### Finding a crystal with a target density among crystals of two elements

The question here is which of 11 crystals of two elements has a density of 6.24 g/cm³, within 0.20 g/cm³. The density was calculated with r2SCAN+D3(BJ) in VASP, for one candidate at a time. Before the search, the mean atomic mass of each candidate was already available. It is listed below.

| candidate | mean atomic mass (u) |
|---|---|
| SO2 (P4_12_12) | 21.35 |
| Si2Sn (I4/mmm) | 58.29 |
| As3P (R-3m) | 63.93 |
| MoN (WC type) | 54.98 |
| Ge11C (P3m1) | 67.58 |
| SiTe2 (CdI2 type) | 94.43 |
| GeF4 (C2/c) | 29.72 |
| Cu3As (ReO3 type) | 66.39 |
| Ca2Si (antifluorite) | 36.08 |
| Li2S (P6_3/mmc) | 15.31 |
| PbS2 (P6_3mc) | 90.44 |

Earlier results for crystals of two elements show that those with a higher mean atomic mass mostly have a higher density. We use this to guide the choice of candidates. The first candidate is Ge11C, whose density comes out as 5.36 g/cm³. The value lies below the target. A crystal with a higher mean atomic mass is therefore next: PbS2, whose mean atomic mass is 90.44 u. It gives 6.20 g/cm³. This crystal is the one we were looking for, and the search ends here.